**Search among films that contain gallium for a target electron affinity**

I looked among 13 films that contain gallium for an electron affinity of 4.577 eV, within 0.050 eV. The electron affinity was calculated for one candidate after another, with PBEsol in Quantum ESPRESSO.

For each candidate, the band gap is already known from earlier calculations. I collect these values in the following table.

| candidate | crystal structure | film | band gap (eV) |
|---|---|---|---|
| AlGa2InP4(010) | Cm | 3.9 Å | 1.95 |
| Ga3In2As4P(100) | I-4m2 | 4.1 Å | 1.21 |
| AlGa2AsP2(100) | I-4m2 | 7.8 Å | 1.03 |
| Ga3AsPN(010) | Cm | 3.7 Å | 1.97 |
| Ga5Sb3AsN(100) | – | 8 Å, N at the surface | 0.73 |
| GaAgO2(11-20) | P3m1 | 9.4 Å | 0.29 |
| AlGaIn4N6(010) | Cm | 10.2 Å | 0.71 |
| GaCu2BS4(100) | I-4 | 7.6 Å | 1.23 |
| Sc2AlGa3N6(10-10) | P31m | 4.9 Å | 1.50 |
| Ga2InSbP2(11-20) | P3m1 | 6.1 Å | 0.21 |
| GaInAs2(100) | Pmn2_1 | 6.2 Å | 0.46 |
| Ga5Sb3As2(11-20) | R3m | 4.2 Å | 1.10 |
| Sc3Ga2N5(100) | C2/m | 18.0 Å | 0.91 |

I relied on a trend seen in earlier results for films that contain gallium: where the band gap is larger, the electron affinity mostly falls.

The first candidate is Ga3AsPN(010), and its electron affinity comes out as 3.630 eV. Since the result is too low, the next candidate has a smaller band gap. I chose Ga3In2As4P(100) (1.21 eV), which gives 3.878 eV. The result lies below the target, so the next candidate was AlGaIn4N6(010), with a smaller band gap of 0.71 eV. Its result is 4.558 eV. I therefore take this crystal as the answer to the search, after three runs in total.